A target density among crystals of space group Pmm2

Among 10 crystals of space group Pmm2, we look for one with a density of 7.930 g/cm³, to within 0.200 g/cm³. Each candidate is calculated in turn with MACE-MPA-0, using MACE. The table below lists the known mean atomic mass of each candidate.

| candidate | mean atomic mass (u) |
|---|---|
| Sr2HfPbO6 | 65.69 |
| Zr2HfSnO8 | 50.64 |
| KHf2BiO6 | 70.11 |
| ZnCd2SnO4 | 59.11 |
| AlGaPN | 35.42 |
| Nb3Zn | 86.02 |
| Ca2ZrTiO6 | 31.52 |
| CuPd3Sn2Bi2 | 129.77 |
| Ba2TiRuO6 | 51.96 |
| ZrSnPb2O6 | 72.03 |

Among crystals of space group Pmm2, a higher mean atomic mass has mostly gone with a higher density in earlier results. We use this to decide which candidate to try.

First we calculate Nb3Zn and obtain 8.209 g/cm³. Too high. The next candidate, ZrSnPb2O6, has a lower mean atomic mass of 72.03 u and gives 8.118 g/cm³. With this crystal the target of 7.930 g/cm³ is met, and the search ends after two runs.